### Screening crystals of space group C222 for a target band gap

The question was which of 11 crystals of space group C222 had a band gap of 6.83 eV, within 0.20 eV. The band gap was calculated for one candidate at a time with PBE in CP2K. For each candidate, the mean nearest-neighbour distance from earlier calculations is collected in the table below.

```
candidate     mean nearest-neighbour distance (Å)
Al8NiAgIr2                                 2.5555
ZrTi3O8                                    1.9572
Zr3HfS8                                    2.5368
Si2CO6                                     1.4919
ZrTi3Se8                                   2.5591
ZrTi3S8                                    2.4230
HfTi2VSi4Ge4                               2.5809
HfTa2Si6                                   2.6027
Zr2HfGeO8                                  2.0049
Ge2CO6                                     1.5606
Zr3HfO8                                    2.0754
```

Earlier results for crystals of space group C222 showed that those with a larger mean nearest-neighbour distance mostly had a smaller band gap, and this guided the choice of candidates.

The search began with HfTi2VSi4Ge4, which gave 0.00 eV. As the result lay below the target, Si2CO6 was taken next for its smaller mean nearest-neighbour distance of 1.4919 Å, and it gave 6.74 eV. This crystal met the target within the tolerance, which concluded the search after two runs.